The target is a minimum direct gap of 0.67 eV for MoSeS (P-3m1), with a tolerance of 0.02 eV. Runs with r2SCAN+D3(BJ) in VASP are made at different values of the biaxial strain in the (0001) plane until it is met. No settings other than -1.6, -0.8, 0, +0.8 and +1.6 % can be run.

At +0.8 %, the first calculation gives 0.75 eV.

The result lies above the target. A single run gives no direction, so the next run is at -0.8 %. This yields 0.94 eV.

The last two runs define a straight line that meets the target at roughly +1.47 %. The setting +1.6 % lies closest to this. It gives 0.66 eV.

This lies within the tolerance of the target, and the search ends.

For reference, the runs are listed below. The order follows the sequence of the calculations.

| strain (%) | minimum direct gap (eV) |
|---|---|
| 0.8 | 0.75 |
| -0.8 | 0.94 |
| 1.6 | 0.66 |